Using PET-MAD-S 1.6 in UPET, we calculate the elastic constant C11 of 12 crystals that contain scandium one after the other until one of them comes within 10 GPa of 121 GPa.

Earlier calculations provide the formation energy of every candidate, as summarized in the following table.

```
candidate              formation energy (eV/atom)
YScInN3 (I4mm)                             -1.352
Sc3InC (Pm-3m)                             -0.840
NaSc2AgTe3Se (P4/mmm)                      -1.098
Y2Sc5N7 (R-3m)                             -2.113
Sc2CS (R3m)                                -1.073
Y2Sc2Al3N7 (R-3m)                          -1.662
Rb2KScH6 (Fm-3m)                           -0.364
MgScS2I (I-4m2)                            -1.599
ScV2N2Cl (P-6m2)                           -1.284
ScTaP2 (P-3m1)                             -1.176
Sc2AgSnN4 (P-6m2)                          -0.699
YSc2N3 (P4/mmm)                            -2.076
```

In crystals that contain scandium, as earlier results show, the elastic constant C11 mostly decreases as the formation energy becomes higher. This served as our guide in the search.

For Y2Sc5N7, the first candidate, the calculated elastic constant C11 is 364 GPa. To bring the value down, we take Sc2CS, which has a higher formation energy (-1.073 eV/atom). This gives 118 GPa. That matches the target of 121 GPa, and the search stops after two runs.